**Finding the biaxial strain in the (001) plane that gives TiMo (Cmmm) a target density of states near the Fermi level**

Calculations with revPBE in GPAW are used to find out at which biaxial strain in the (001) plane the density of states near the Fermi level of TiMo (Cmmm) equals 1.27 states/eV per atom, to within 0.01 states/eV per atom. Before these calculations, the structures had been relaxed with a different method, PBE. Calculations are possible at -1, -0.5, 0, +0.5 and +1 %. Settings in between these values are not covered.

The starting point is 0 %, and the result there is 1.22 states/eV per atom. That is lower than needed. To find out which way to go, a second run is made at -0.5 %, with the result 1.24 states/eV per atom.

A straight line through the last two runs reaches the target at about -1.25 %. The nearest available setting is -1 %, which gives 1.27 states/eV per atom. This value matches 1.27 states/eV per atom within the tolerance, which ends the search.